## Which of the crystals of space group P-3m1 has the desired transverse speed of sound?

The question is which of 9 crystals of space group P-3m1 has a transverse speed of sound of 1.8 km/s, within 0.1 km/s. The transverse speed of sound was calculated for one candidate at a time, with r2SCAN in the unnamed plane-wave code. Listed here is the mean nearest-neighbour distance of each candidate, as obtained in earlier calculations.

\begin{tabular}{lr}
\hline
candidate & mean nearest-neighbour distance (Å) \\
\hline
CuAuSn2 & 2.683 \\
ScGaCu2O4 & 1.888 \\
InAg2Au & 2.893 \\
ScInCu2O4 & 1.904 \\
Hf2TaC3 & 2.274 \\
Hf2NbCN2 & 2.259 \\
Ge3SeS2 & 2.723 \\
ScAlCu2O4 & 1.883 \\
ZnNiSn2 & 2.567 \\
\hline
\end{tabular}

Among crystals of space group P-3m1, a larger mean nearest-neighbour distance has generally gone together with a lower transverse speed of sound in earlier results. The selection here is guided accordingly.

Starting with ScGaCu2O4, the result is 3.2 km/s. Since the result is above the target, I chose a crystal with a larger mean nearest-neighbour distance, namely ZnNiSn2 (2.567 Å), which gave 2.2 km/s. A linear estimate from the last two results points to a mean nearest-neighbour distance near 2.839 Å. The closest remaining candidate is InAg2Au, at 2.893 Å, which gives 1.1 km/s. Draw a straight line through the last two points. It reaches the target at a mean nearest-neighbour distance of roughly 2.686 Å. CuAuSn2, at 2.683 Å, is the closest match left. It gives 1.8 km/s. This is the crystal in question, and the search ends after four runs.